# Matching a set ionisation energy within films with (100) faces

The task is to find, among 12 films with (100) faces, the one with an ionisation energy of 7.48 eV within 0.10 eV. Calculations with r2SCAN in the unnamed plane-wave code treat the candidates one by one. A separate method, PBEsol, supplies the relaxed crystal structures used here.

Each candidate already has a calculated band gap from earlier work, listed here:

| candidate | crystal structure | film | band gap (eV) |
|---|---|---|---|
| AlGa2InO6(100) | – | 13 Å, Al at the surface | 2.65 |
| NbVO4(100) | Imm2 | 7.9 Å | 0.19 |
| HfVO4(100) | P2_1 | 4.8 Å | 0.79 |
| HfSiO4(100) | Pmn2_1 | 4.5 Å | 3.50 |
| Li2VAlO4(100) | – | 10 Å, V at the surface | 0.91 |
| Ga5SbAs2P2(100) | Imm2 | 8.0 Å | 0.86 |
| HfTiO4(100) | C2/m | 18.1 Å | 3.84 |
| CuBiS2(100) | Pnma | 15.4 Å | 0.35 |
| Cs3Rb3IBr2Cl3(100) | Cmm2 | 8.7 Å | 4.44 |
| GaInO3(100) | – | 13 Å, In at the surface | 2.47 |
| Sn2Pb3Te4Se(100) | I4mm | 6.7 Å | 0.18 |
| HfPtGe2(100) | Pmn2_1 | 3.8 Å | 0.17 |

For films with (100) faces, earlier results link a larger band gap to a higher ionisation energy in most cases. The choice of the next candidate follows this trend.

A calculation for HfPtGe2(100), the first candidate, gives an ionisation energy of 4.29 eV. Since the value lies below the target, the search picks HfTiO4(100), whose band gap of 3.84 eV is larger. It gives 7.43 eV. The search ends here, after two runs, with this crystal as the answer.